We are looking for a crystal among 10 crystals of space group P4/mmm that contain tungsten with a density of states near the Fermi level of 0.420 states/eV per atom, give or take 0.020 states/eV per atom. Each candidate is calculated in turn with LDA in Quantum ESPRESSO. We start from the mean nearest-neighbour distance of the candidates, which earlier calculations have already provided.

| candidate | mean nearest-neighbour distance (Å) |
|---|---|
| PtWMo2 | 2.75 |
| WBrO2 | 2.05 |
| NbWCN | 2.16 |
| WClO2 | 2.01 |
| NbW3 | 2.74 |
| Ta2PtW | 2.76 |
| WO2F | 1.91 |
| Ti2PtW | 2.68 |
| AlCo2W | 2.45 |
| TaWC2 | 2.18 |

The choice is guided by a trend seen in earlier results for crystals of space group P4/mmm that contain tungsten: the ones with a larger mean nearest-neighbour distance mostly have a higher density of states near the Fermi level.

We start with WClO2, which gives 0.337 states/eV per atom.

The result is below the target, so we move to a larger mean nearest-neighbour distance and try TaWC2, at 2.18 Å. It gives 0.388 states/eV per atom.

That is too low, so we pick a crystal with a larger mean nearest-neighbour distance next: AlCo2W, whose mean nearest-neighbour distance is 2.45 Å. It gives 0.431 states/eV per atom.

So this crystal matches within the tolerance, and the search stops here.